Adjusting biaxial strain in the (001) plane to reach a target density in Ga2InSbAs2 (Imm2)

A series of PET-OMat-S calculations in UPET 0.3.1 was undertaken to establish the biaxial strain in the (001) plane at which the density of Ga2InSbAs2 (Imm2) lies within 0.010 g/cm³ of 5.212 g/cm³. Runs are possible at -2, -1, 0, +1 and +2 % and at no other settings.

The initial run was made at 0 % and produced 5.259 g/cm³. The value obtained so far is too high. Since stretching a crystal usually lowers its density, the next run was made at +1 %, which gives 5.206 g/cm³. This lies within the tolerance of the target, and the search is concluded after two runs. Between the runs, an interpolation places the exact value of 5.212 g/cm³ at about +0.89 %.